Finding the biaxial strain in the (0001) plane that gives HfS2 (CdI2 type) a chosen band gap

The task: find the biaxial strain in the (0001) plane at which the band gap of HfS2 (CdI2 type) comes to 0.501 eV, within 0.010 eV. The runs use LDA in GPAW 26.7.0. Only a limited set of settings is available. It consists of -2, -1, 0, +1 and +2 %.

The search begins at 0 %, with a result of 0.578 eV. Above target. To learn which way to move, a second run is made at -2 %. It gives 0.434 eV. The linear estimate from the last two runs is -1.1 %. Nearest to that is -1 %, which gives 0.507 eV. It meets the tolerance. In total the search took three runs.

The next table collects the runs described above. Their order is the order in which they were made.

```json
[
  {"strain (%)": 0, "band gap (eV)": 0.578},
  {"strain (%)": -2, "band gap (eV)": 0.434},
  {"strain (%)": -1, "band gap (eV)": 0.507}
]
```